Here's the question. We have 16 films with (11-20) faces. Which one has an ionisation energy of 9.7 eV, within 0.1 eV? We calculate the ionisation energy with r2SCAN in VASP 6.6.1, one candidate at a time. The structures weren't relaxed with the same method. That was done beforehand with PBE.

Here is what earlier calculations give for the band gap of each candidate.

| candidate | crystal structure | film | band gap (eV) |
|---|---|---|---|
| MgZnO2(11-20) | R3m | 6.5 Å | 2.49 |
| Si3Sn(11-20) | P3m1 | 12.2 Å, H-capped | 1.06 |
| In2AsP(11-20) | R3m | 6.4 Å | 0.86 |
| Cs2O(11-20) | R-3m | 10.7 Å | 0.81 |
| GaBPN(11-20) | R3m | 9.6 Å | 1.18 |
| GaAlSb2(11-20) | R3m | 8.8 Å | 0.94 |
| SiGe5(11-20) | P3m1 | 8.1 Å, H-capped | 1.33 |
| SnPbTeS(11-20) | R3m | 8.8 Å | 1.16 |
| Al2PN(11-20) | R3m | 6.9 Å | 1.77 |
| LiTaO3(11-20) | R3c | 7.8 Å | 3.45 |
| Sb(11-20) | R-3m | 6.6 Å | 0.41 |
| BaSnF6(11-20) | R-3 | 11.4 Å | 5.79 |
| Cd2SeS(11-20) | R-3m | 4.0 Å | 1.38 |
| AlIn2Sb2As(11-20) | P3m1 | 6.7 Å | 0.60 |
| GaInTe2(11-20) | R-3m | 4.3 Å | 0.82 |
| Al2Ga2InAs5(11-20) | R3m | 4.1 Å | 2.03 |

For films with (11-20) faces, a larger band gap mostly goes with a higher ionisation energy. That is what earlier results show. So it guides our choice. The first run is SnPbTeS(11-20), and it gives 4.7 eV. The value is too low, so we move to a larger band gap. We take BaSnF6(11-20) (5.79 eV) and get 9.7 eV. This crystal fits. The search ends here.